### Screening crystals of four elements for a target band gap

Goal: find which of 11 crystals of four elements has a band gap of 5.1 eV, within 0.2 eV. We calculate the band gap one candidate at a time with HSE06 in VASP 6.6.1. We take structures that were relaxed beforehand with r2SCAN, not with the method of these calculations. Known beforehand for all candidates, the mean atomic mass is:

| candidate | structure | mean atomic mass (u) |
|---|---|---|
| CdPbAsP | P-4 | 106.38 |
| Al3Ga3Sb5As | P3m1 | 81.15 |
| GaInTeS | Fmmm | 86.05 |
| AlGaIn2As4 | P-42m | 78.25 |
| Zn2Hg2SeS3 | P3m1 | 88.39 |
| Al2Cu2TeS3 | C2 | 50.60 |
| SrTi2PbO6 | P-6m2 | 48.65 |
| YSc2AlO6 | R32 | 30.18 |
| HfNbWC3 | P3m1 | 81.88 |
| Zr2TiGeO8 | Cm | 35.91 |
| Ga2In6Te7S | Amm2 | 109.60 |

Within crystals of four elements, earlier results show that a higher mean atomic mass mostly means a smaller band gap. The search relies on this rule for these crystals only. Starting candidate Al2Cu2TeS3. Result: 2.4 eV. The result lies below the target. Next is YSc2AlO6, whose mean atomic mass is lower (30.18 u), and it yields 5.0 eV. The result meets the target of 5.1 eV, so this crystal is the answer.